Search among crystals that contain indium for a target bulk modulus

The aim is to find, among 8 crystals that contain indium, one with a bulk modulus of 122.78 GPa ± 4.00 GPa. Candidates are calculated one by one with PBE in VASP 6.6.1. For each candidate, the mean nearest-neighbour distance from earlier calculations is shown in the table.

| candidate | structure | mean nearest-neighbour distance (Å) |
|---|---|---|
| InN | rock salt | 2.3540 |
| YInPd | half-Heusler | 2.8952 |
| ZnIn4CdO8 | F-43m | 2.1580 |
| AlGaIn2S6 | P-6m2 | 2.4606 |
| ScInO3 | P6_3/mmc | 2.1060 |
| InMo3 | Fm-3m | 2.8028 |
| In4NiAg | I422 | 2.8430 |
| Na2InTl | F-43m | 3.2783 |

For crystals that contain indium, a larger mean nearest-neighbour distance mostly goes with a lower bulk modulus. The choice of candidate follows this. The first candidate is In4NiAg. Its bulk modulus comes out at 66.12 GPa. The result falls short of the target. We move to InN, with a smaller mean nearest-neighbour distance of 2.3540 Å, and get 159.33 GPa. Drawing a straight line through the last two results gives a mean nearest-neighbour distance near 2.5457 Å. Next is AlGaIn2S6, with 2.4606 Å. It gives 74.25 GPa. The search ends without a match. Based on the results so far and the search rule, the wanted crystal should have a mean nearest-neighbour distance between 2.3540 Å and 2.4606 Å. No untried candidate falls in that range. The closest result was for InN, at 159.33 GPa.